This memo sets out a search among 15 crystals of space group C2 for a density of 4.16 g/cm³ within 0.20 g/cm³, calculating one candidate at a time with MACE-MPA-0+D3(BJ) in MACE 0.3.16.

For guidance, the mean atomic mass of each candidate, already known, is tabulated below.

```
candidate	mean atomic mass (u)
P4S3O3	26.8
K6TaNbO16	31.9
Nb2ZnCdO7	43.2
Bi4S3O3	98.0
Sb4S3O3	63.1
Zr3Hf3Ge2O16	50.4
Rb2Ag2SiGeO6	48.6
AlIn3B2As4P2	62.9
ZrTiI8	115.4
As4S3O3	44.4
TiGe2O6	32.1
LuYSi2O7	39.3
Ca3Mg3N4	24.9
LaNb2AlO8	40.0
SiGe3C2O4	33.4
```

Among crystals of space group C2, a higher mean atomic mass has generally gone with a higher density in earlier results, and the search is steered accordingly.

First candidate: LaNb2AlO8, giving a density of 5.05 g/cm³.

Since the value is too high, the search moves to a lower mean atomic mass and takes Ca3Mg3N4 (24.9 u), which yields 2.83 g/cm³.

The straight line through the two latest results meets the target at a mean atomic mass of about 33.9 u. Among the remaining crystals SiGe3C2O4, with 33.4 u, is closest, and its result is 4.47 g/cm³.

From the last two results, a linear estimate puts the target at a mean atomic mass of roughly 31.8 u. Among those left, K6TaNbO16 is nearest with 31.9 u. It yielded 3.37 g/cm³.

The value falls short of the target. We therefore moved to TiGe2O6, whose mean atomic mass is higher at 32.1 u, and obtained 3.49 g/cm³.

Outcome: no match found. The guiding rule, taken together with the results so far, places the mean atomic mass of the required crystal between 32.1 u and 33.4 u. No untried candidate lies in that interval. Closest result recorded: SiGe3C2O4, with 4.47 g/cm³.